The 9 films with (110) faces are searched for an electron affinity of 5.18 eV, within 0.10 eV, by calculating one candidate at a time with PBE in GPAW.

For each candidate, the mean nearest-neighbour distance from earlier calculations is as follows.

```
candidate      crystal structure    film  mean nearest-neighbour distance (Å)
GeSnO4(110)               I4_1md   9.4 Å                                 1.91
CaCl2(110)              fluorite   9.4 Å                                 2.76
ZnF2(110)                 rutile   6.8 Å                                 1.99
HfSiO4(110)                F-43m   8.7 Å                                 1.69
Li2Te(110)          antifluorite  11.5 Å                                 2.77
BaSe(110)              rock salt   9.4 Å                                 3.18
AlN(110)             zinc blende   9.3 Å                                 1.86
Mg2As2O7(110)               C2/m   5.2 Å                                 1.77
Ga2BiSb(110)               I-42d   8.9 Å                                 2.71
```

For films with (110) faces, earlier results link a larger mean nearest-neighbour distance mostly to a smaller electron affinity. The search uses this to choose candidates. First candidate: BaSe(110), giving 2.01 eV. To bring the value up, ZnF2(110) with a smaller mean nearest-neighbour distance (1.99 Å) is calculated next: 5.12 eV. The value falls inside the tolerance, so the search stops with this crystal.